**Finding the biaxial strain in its plane that gives InSe (single layer) the wanted mean nearest-neighbour distance**

For InSe (single layer), we search for the biaxial strain in its plane that gives a mean nearest-neighbour distance of 2.698 Å within 0.001 Å, calculating each setting with PBE in Quantum ESPRESSO. Keep in mind that calculations are available only at -1.5, -0.75, 0, +0.75 and +1.5 %, so the answer has to be one of these settings.

We start at 0 % and obtain 2.683 Å. So far the result is too low. Recall that stretching a crystal usually moves its atoms apart. Following that, we try +1.5 % next and obtain 2.698 Å. This meets the target of 2.698 Å within the tolerance, so no further runs are needed.